The task was to find which of 8 crystals that contain gallium has a Fermi velocity of 3.4 ×10⁵ m/s, within 0.1 ×10⁵ m/s. The Fermi velocity was calculated for one candidate at a time with MS2 in VASP 6.6.1. The crystal structures had been relaxed with PBEsol beforehand. Known values of the mean atomic mass for the candidates are tabulated below.

| candidate | structure | mean atomic mass (u) |
|---|---|---|
| MnGa2Cu | P4/mmm | 64.48 |
| MnGa2Ir | P4/mmm | 96.65 |
| GaInAsN | R3m | 68.37 |
| MnGa2Ru | P4/mmm | 73.86 |
| Ga2PtRh | P4/mmm | 109.36 |
| LaGa2 | P6/mmm | 92.79 |
| MnGa2Co | P4/mmm | 63.33 |
| MnGa2Fe | P4/mmm | 62.56 |

For crystals that contain gallium, earlier results indicated that the Fermi velocity was mostly higher where the mean atomic mass was higher. The search made use of this. The initial candidate, GaInAsN, yielded a Fermi velocity of 4.3 ×10⁵ m/s. With the result too high, the search moved to a lower mean atomic mass: MnGa2Fe (62.56 u), which gave 3.4 ×10⁵ m/s. The search ended with MnGa2Fe, whose result of 3.4 ×10⁵ m/s met the target. It required two runs in all.